Target band gap of In2SbP (P-4m2): scan over share of In replaced by Al

Calculations with LDA in SIESTA 5.4.2 were run for In2SbP (P-4m2) to find the share of In replaced by Al giving a band gap of 0.179 eV, within 0.060 eV. Before these calculations, the structures were relaxed with PBEsol. The available settings were 0, 50, 75 and 100 %, and no runs were made at other values.

We started at 75 %, which gave 0.468 eV.

This came out too high, but one run alone did not show the direction, so a second run followed at 100 %, giving 0.527 eV.

The result moved further from the target, so the search switched direction to 50 %, giving 0.315 eV.

A straight line through the last two runs reached the target at about 18 %. The nearest available setting was 0 %, which gave 0.000 eV.

The target of 0.179 eV lay between the results for 0 % and 50 %, but neither came within the tolerance. The closest was 50 %, with 0.315 eV. A straight line between the two results reached the target at about 28 %.